This study addressed the pressure required for a lattice parameter c of 5.575 Å in TiMoN2 (P-6m2), within 0.002 Å. The lattice parameter c was calculated with r2SCAN using VASP 6.6.1. Only the settings 0, 3, 6 and 9 GPa were available for the calculations.

At 6 GPa, the initial run resulted in 5.544 Å. The next step followed from the fact that pressure usually shortens the lattice parameters. Given that the value so far was too low, 3 GPa was evaluated and produced 5.559 Å.

A linear estimate from the last two runs placed the target near -0.2 GPa. The run at 0 GPa, the closest available setting, yielded 5.574 Å. The result was accordingly accepted as matching the target of 5.575 Å, and the search was stopped.